### Matching a wanted effective electron mass within crystals of two elements

Among 12 crystals of two elements, one with an effective electron mass of 0.415 mₑ, within 0.010 mₑ, is sought. Calculations use rSCAN in GPAW, for one candidate at a time. Earlier calculations provide the minimum direct gap for each candidate, as listed in the table.

| candidate | minimum direct gap (eV) |
|---|---|
| BN (wurtzite) | 9.0 |
| CsF (rock salt) | 6.2 |
| ScN (P6_3/mmc) | 1.5 |
| Rb2Te (antifluorite) | 2.4 |
| GaAs (zinc blende) | 0.9 |
| Li3Sb (Fm-3m) | 2.9 |
| ZnTe (zinc blende) | 1.8 |
| NaCl (rock salt) | 5.9 |
| AlP (zinc blende) | 3.9 |
| ZnS (zinc blende) | 2.7 |
| AlN (rock salt) | 6.5 |
| RbI (rock salt) | 4.4 |

Earlier work on crystals of two elements shows a trend. A larger minimum direct gap mostly comes with a larger effective electron mass. The next candidate is chosen with this in mind.

The first candidate is Rb2Te. Its effective electron mass comes out at 0.310 mₑ. The result is too low. We turn to a larger minimum direct gap and choose RbI (4.4 eV). It yields 0.344 mₑ. The last two results suggest, on a straight line, a minimum direct gap of about 8.6 eV. So BN comes next, with 9.0 eV. It gives 0.405 mₑ. The crystal matches the target within the tolerance. The search ends.